To find the strain along [001] under uniaxial stress that brings the density of Pt2MoSi3 (Pmc2_1) to 10.96 g/cm³ (tolerance 0.01 g/cm³), we ran a series of PBEsol calculations in Quantum ESPRESSO 7.5. Within this study, runs can be made at -1.5, -1, -0.5 and 0 % and at no other setting.

At 0 %, the initial calculation yields 10.88 g/cm³. At this stage the result was too low. It is known that stretching a crystal usually lowers its density, so -1 % was chosen next, giving 10.94 g/cm³.

A straight line through the last two runs reaches the target at about -1.33 %. The nearest available setting, -1.5 %, gives 10.96 g/cm³. The result agrees with the target of 10.96 g/cm³ within the tolerance, so the search stopped here.